**GaBSbP (P3m1): the pressure required for a specified volume per atom**

The question addressed here was at which pressure the volume per atom of GaBSbP (P3m1) would equal 18.553 Å³ to within 0.050 Å³. It was answered with PET-OMAD-S calculations in UPET. The grid of settings comprised 0, 1.5, 3 and 6 GPa only.

The search began at 0 GPa, where the value was 18.891 Å³.

The value obtained so far was too high. Since pressure lowers the volume per atom, the next run used 1.5 GPa, which gave 18.581 Å³. This agreed with the target of 18.553 Å³ within the tolerance, and no more runs were needed after two runs.